Picking a crystal by formation energy from crystals of space group P3m1 that contain selenium

Among 11 crystals of space group P3m1 that contain selenium, I want the one whose formation energy comes to -0.61 eV/atom within 0.02 eV/atom. The formation energy is calculated with PBE+D3(BJ) in ABINIT, candidate by candidate.

Known mean atomic mass of each candidate:

| candidate | mean atomic mass (u) |
|---|---|
| Ga3InSe2S2 | 68.3 |
| Al2SeS | 41.2 |
| Ga4TeSeS2 | 68.7 |
| Ga4TeSe2S | 74.6 |
| AlGa3Te2SeS | 75.3 |
| Al3Ga5Se8 | 66.3 |
| In8Se5S3 | 88.1 |
| BiSb5Te5Se | 127.9 |
| In4TeSe2S | 97.1 |
| Bi2Sb4Te5Se | 135.2 |
| Ga2TeSe | 86.5 |

For crystals of space group P3m1 that contain selenium, earlier results suggest that the formation energy is mostly higher where the mean atomic mass is higher. I pick candidates on that basis. The first crystal I calculate is AlGa3Te2SeS, with a formation energy of -0.43 eV/atom. Too high. I switch to a lower mean atomic mass, choosing Al2SeS at 41.2 u: -0.78 eV/atom. A straight line through the last two results puts the target at a mean atomic mass of about 57.8 u. Of the candidates left, Al3Ga5Se8 is nearest (66.3 u), and it gives -0.60 eV/atom. This crystal meets the target of -0.61 eV/atom, and the search is over.